### A crystal with a set formation energy among crystals that contain calcium

Target: a formation energy of -1.135 eV/atom, within 0.100 eV/atom. Candidates: 13 crystals that contain calcium. Method: PBE in GPAW, one candidate per run. From earlier calculations, the candidates have the following mean nearest-neighbour distances:

```
candidate,mean nearest-neighbour distance (Å)
CaMoSnO6 (P312),2.0091
CaRu2PbO6 (I-42m),2.0993
CaY2SnS6 (P-6m2),2.6030
Sr2CaO3 (P-3m1),2.5280
Ca2NCl (P-3m1),2.5893
Ca2Sn (antifluorite),3.2776
CaHfRu4Ge4 (C2/m),2.5503
CaGa5 (F-43m),2.9567
Ca3MgF8 (Pm-3m),2.2814
CaFe2As2 (I4/mmm),2.4868
CaTl3 (Cu3Au type),3.4493
CaSe2 (I4/mmm),2.6572
Ca2CdPd (Amm2),2.9993
```

Within crystals that contain calcium, earlier results indicate that the formation energy is mostly higher where the mean nearest-neighbour distance is larger. This guides which candidate comes next.

1. The search starts with CaY2SnS6, which gives -1.385 eV/atom.
2. Too low, so the search moves to a larger mean nearest-neighbour distance and takes CaSe2 (2.6572 Å), which yields -1.164 eV/atom.

The target is met by CaSe2, at -1.164 eV/atom, after two runs.